At which biaxial strain in the (001) plane does the mean nearest-neighbour distance of ZnGeN2 (Pna2_1) come to 1.900 Å, within 0.002 Å? Calculations with PBE in VASP 6.6.1 answer this. The available settings are limited to -2, -1, 0, +1 and +2 %, and no runs are possible between or beyond them.

The first run, at 0 %, gives 1.919 Å. The value so far is too high. Since stretching a crystal usually moves its atoms apart, the next run moves to -1 %, which gives 1.909 Å. The straight line through the last two points crosses the target at about -1.9 %. Running at -2 %, the closest available setting, gives 1.900 Å. With this result inside the tolerance, the search for 1.900 Å is complete after three runs.